The question addressed here is at which pressure the volume per atom of LiAlO2 (R-3m) reaches 8.141 Å³, within 0.030 Å³, and calculations with Quantum ESPRESSO at the PBE level are used to answer it. Because runs can be performed only at 0, 3, 6 and 12 GPa, the discussion that follows is confined to these settings.

The opening run is made at 0 GPa and returns 8.297 Å³. The result so far was too high, and since pressure lowers the volume per atom, the next run used 6 GPa, which gave 7.966 Å³.

Linear estimation from the two most recent results places the target near 2.8 GPa. The closest setting on offer is 3 GPa, where the result is 8.123 Å³. Since this meets the target of 8.141 Å³ within the tolerance, the search ended here, having required three runs in all.